Al4CuRh (Cmmm): determination of the pressure required for a specified lattice parameter a

At what pressure does Al4CuRh (Cmmm) have a lattice parameter a of 5.4582 Å, within 0.0060 Å? This is determined by calculation, using PBE in VASP. The settings that can be calculated are 0, 5, 10 and 15 GPa. Values in between cannot be run.

The initial run was made at 0 GPa and gave 5.5004 Å.

The value so far is too high. Since pressure usually shortens the lattice parameters, the next setting is 5 GPa, on the side this indicates. It gives 5.4563 Å.

The value falls within tolerance, which concludes the search after two runs.